# The mean nearest-neighbour distance of ZrHfN2 (P4/nmm) as a function of the biaxial strain in the (110) plane

For ZrHfN2 (P4/nmm), the goal is a mean nearest-neighbour distance of 2.19 Å within 0.01 Å, and PBEsol calculations in VASP 6.6.1 are used to find the biaxial strain in the (110) plane that achieves it. Because the runs could be performed only at -3.6, -2.4, -1.2 and 0 %, the search for the wanted value is restricted to these settings.

The search opens with a run at 0 %, which gives 2.24 Å.

The value so far was too high. Because stretching a crystal usually moves its atoms apart, the next run used -1.2 %, which gave 2.22 Å.

Continuing in the same direction, a run at -2.4 % gives 2.19 Å, since the last step had not gone far enough.

The result falls within the tolerance, which ends the search after three runs.